This section determines the thickness of a film with (010) faces at which MgGeN2 (Pna2_1) attains an electron affinity of 3.46 eV, within 0.01 eV, using PBE calculations carried out in GPAW. Calculations are available at 6.7, 10, 13.3 and 16.6 Å and at no other settings.

We begin at 16.6 Å, where the calculation yields 3.31 eV.

Too low a value from the first run, made at the end of the available range, leaves only one direction open. The next run therefore uses 10 Å and gives 3.40 eV.

Still short of the target after a step in the correct direction, the search continues at 6.7 Å, which gives 3.46 eV.

Here the result agrees with the target of 3.46 eV to within the tolerance, and the search closes after three runs.